The question here is the thickness of a film with (10-10) faces at which the density of states near the Fermi level of Tc (hcp) comes to 0.966 states/eV per atom, within 0.010 states/eV per atom. It is answered by calculations with PBEsol in Quantum ESPRESSO 7.5. Calculations can be done at 4.7, 7.1, 9.4 and 11.8 Å and at no other setting.

The first run, at 7.1 Å, gives 1.104 states/eV per atom. The result exceeds the target, and a single run gives no direction. A second run at 9.4 Å yields 1.075 states/eV per atom.

Moving in the same direction, since the last step did not go far enough, the next run at 11.8 Å yields 0.962 states/eV per atom. This is within the tolerance, and the search ends.